Which of the 9 crystals of space group P4/mmm reaches a maximum zone-centre phonon frequency without LO shift of 351.33 cm⁻¹, within 8.00 cm⁻¹? To answer this, PBEsol calculations in VASP are run for one candidate at a time.

Each candidate's mean nearest-neighbour distance, known from earlier calculations, appears in the following table.

| candidate | mean nearest-neighbour distance (Å) |
|---|---|
| Al2CoRu | 2.5055 |
| SrCa2AsN | 2.5940 |
| Fe2NiRu | 2.4434 |
| Al3Cu2Rh | 2.5657 |
| NbRh | 2.7684 |
| Mg3ZnO4 | 2.1021 |
| NaLiBr2 | 2.8520 |
| Y3Zn2Au | 3.0417 |
| Cd2SeS | 2.7615 |

For crystals of space group P4/mmm, earlier results point to a link: a larger mean nearest-neighbour distance usually comes with a lower maximum zone-centre phonon frequency without LO shift. The search uses this as a guide.

1. First in line is NaLiBr2, whose maximum zone-centre phonon frequency without LO shift is 190.12 cm⁻¹.
2. Since the result is below the target, the next candidate has a smaller mean nearest-neighbour distance. The choice is Al2CoRu (2.5055 Å), which gives 387.26 cm⁻¹.
3. Linear estimation from the last two results suggests a mean nearest-neighbour distance of about 2.5687 Å. With 2.5657 Å, Al3Cu2Rh is the nearest candidate left. It yields 351.74 cm⁻¹.

Here the search stops, since this crystal meets the target within the tolerance.